**Which of the crystals that contain gallium reaches the wanted band gap**

This section describes a search among 11 crystals that contain gallium for a band gap of 3.9 eV, within a tolerance of 0.1 eV. Each candidate was calculated in turn with r2SCAN as implemented in VASP 6.6.1. Before these calculations, the structures were relaxed with a different method, PBE.

The following table gives the known mean atomic mass of each candidate.

| candidate | structure | mean atomic mass (u) |
|---|---|---|
| AlGa2B2P5 | R3m | 34.3 |
| GaInSbN | P3m1 | 80.1 |
| ScGaSb2Te5Se | Pm | 107.5 |
| GaCu6Sn | P-6m2 | 71.2 |
| Ga4AsN3 | Pmm2 | 49.5 |
| AlGaCu2O4 | P-6m2 | 36.0 |
| Ga3In3Sb4As2 | Cm | 99.2 |
| LaGa6Pd | P4/mmm | 83.0 |
| LaLuGa2O6 | P4/mmm | 54.9 |
| GaAl3N4 | Pm | 25.8 |
| YAlGa4N6 | P3m1 | 39.9 |

Earlier results for crystals that contain gallium show that those with a higher mean atomic mass mostly have a smaller band gap. We use this to guide the choice of candidates.

We started with Ga4AsN3, which gives 0.0 eV.

The result falls short of the target, which points to a crystal with a lower mean atomic mass. For GaAl3N4, with 25.8 u, the value is 3.9 eV.

This crystal is the one we were looking for, and the search ends here.